The question is at which pressure the mean nearest-neighbour distance of Ti2PdPtSi4 (Pm) reaches 2.445 Å, within 0.002 Å. Calculations with PBE in SIESTA provide the answer. Calculations are available only at 0, 2.5, 5, 7.5 and 10 GPa, so the search is confined to these settings.

The value obtained at 2.5 GPa, the starting point, is 2.452 Å. It is known that pressure usually brings the atoms closer together. As the result so far was too high, the search continued with 5 GPa, yielding 2.441 Å. Although the target of 2.445 Å lies between the values obtained at the neighbouring settings 2.5 GPa and 5 GPa, neither value is within the tolerance, so the search found no setting. The nearest result, 2.441 Å, belongs to 5 GPa, and interpolating along a straight line gives about 4.1 GPa as the point where the target would be reached.